This search aims to find the strain along [001] under uniaxial stress at which NiAs2 (C2/c) attains a maximum zone-centre phonon frequency without LO shift of 296.81 cm⁻¹, to within 1.00 cm⁻¹, using PET-OMAD-S calculations in UPET. Only the settings 0, +1, +2 and +3 % were available for the calculations, and any answer must be drawn from them.

At 0 %, the initial run gives 318.16 cm⁻¹. With the first run at a limit of the range and its value too high, the search could move in one direction only. It turned next to +1 %, and the result was 310.74 cm⁻¹.

From the last two runs, a linear estimate puts the target at roughly +2.9 %. At +3 %, the closest setting available, the result is 297.14 cm⁻¹. The value is therefore acceptable, and the search concludes after three runs in total.

For reference, the runs discussed so far are gathered below in the sequence in which they were performed.

```
strain (%)  max. phonon at Γ, no LO shift (cm⁻¹)
0                                         318.16
1                                         310.74
3                                         297.14
```